Search over share of Se replaced by S for a set lattice parameter b of Bi2Sb2Te3Se3 (single layer)

At what share of Se replaced by S does the lattice parameter b of Bi2Sb2Te3Se3 (single layer) reach 7.3142 Å, within 0.0090 Å? To be settled by PBE calculations in the unnamed plane-wave code. Only 0, 33.3, 66.7 and 100 % can be run, and nothing else is available.

First run at 100 %: 7.2715 Å. A value below the target at the end of the range leaves only one direction open. The run with 66.7 % comes next and gives 7.2966 Å. From a linear estimate the target lies at about 43 %. The run at 33.3 %, as near as is available, gives 7.3408 Å. Search ended without a match. The target (7.3142 Å) falls between the results for 33.3 % and 66.7 %, which are adjacent settings, yet both are outside tolerance. 66.7 % comes nearest with 7.2966 Å. Linear interpolation puts the target at roughly 53 %.